To find a crystal among 10 films with (11-20) faces with an electron affinity of 1.927 eV (within 0.050 eV), I calculated candidates one at a time using PW91 in SIESTA 5.4.2. Before these runs, all structures were relaxed with PBEsol.

The table below lists the band gap of each candidate, as known from earlier calculations.

```
candidate           crystal structure    film  band gap (eV)
Pb5TeSeS3(11-20)                  R3m   8.6 Å            1.2
B2PN(11-20)                       R3m   7.2 Å            0.2
Al2PN(11-20)                     P3m1   3.5 Å            2.6
Mg2Zn3Se2S3(11-20)                R3m   7.9 Å            2.9
Sc2O3(11-20)                      R3m   5.1 Å            3.6
Cd4HgTe5(11-20)                   R3m   4.6 Å            2.1
TiSiC2(11-20)                  P6_3mc   8.1 Å            0.6
Ga2AsN(11-20)                    P3m1   5.4 Å            0.6
VGaC2(11-20)                   P6_3mc   5.0 Å            0.3
MgZnCd2S4(11-20)                 P3m1  10.0 Å            2.3
```

Among films with (11-20) faces, a larger band gap mostly goes with a smaller electron affinity, at least in earlier results. That is a useful guide here. Starting with Al2PN(11-20), the result is 3.039 eV. That is too high, so a crystal with a larger band gap comes next: Sc2O3(11-20), whose band gap is 3.6 eV. It gives 1.907 eV. It falls within the tolerance, so the crystal has been found.